# HfTiAs2Br2 (single layer): search over biaxial strain in its plane for a target minimum direct gap

I am searching for the biaxial strain in its plane that brings the minimum direct gap of HfTiAs2Br2 (single layer) to 1.562 eV, within 0.010 eV. Each run is a PBE+U calculation in Quantum ESPRESSO. All geometries come from an earlier relaxation with PBE. For this, I am restricted to runs at 0, +1, +2 and +4 %.

The first run, at 0 %, gives 1.423 eV. My starting point was already at the end of the range, and the result there was too low. That leaves only one direction to go, so the next run was +1 %, which gave 1.500 eV.

The last two runs, joined by a straight line, point to about +1.8 %. The closest I can take is +2 %, which gives 1.563 eV. This is within tolerance, so the search ends after three runs.